Which of 12 crystals of space group P4/mmm that contain oxygen has a Young's modulus of 105.1 GPa, within 5.0 GPa? Candidates are calculated one after another with SevenNet-l3i5, run in SevenNet 0.13.0. The candidates and their mean nearest-neighbour distance, taken from earlier calculations:

```
candidate	mean nearest-neighbour distance (Å)
WMoO6	1.9265
Gd2TiAlO6	2.0428
Sr2ZrSnO6	2.2348
NaAuO	2.1885
Sr2NbPO6	2.0846
KLaRu2O6	2.1375
RbNb4O5F	2.2063
Nd2Ti2SeO5	2.1864
SnPbSeO2	2.3852
Ba2TiVO6	2.1665
Nb3SnPb2O9	2.2204
La2MgGeO6	2.0574
```

Earlier results for crystals of space group P4/mmm that contain oxygen show that those with a larger mean nearest-neighbour distance mostly have a lower Young's modulus. This was used to guide the choice.

1. RbNb4O5F is calculated first. Its Young's modulus comes out as 188.0 GPa.
2. The value lies above the target. A larger mean nearest-neighbour distance is therefore sought, and SnPbSeO2, at 2.3852 Å, gives 101.9 GPa.

This crystal meets the target. The search was completed in two runs.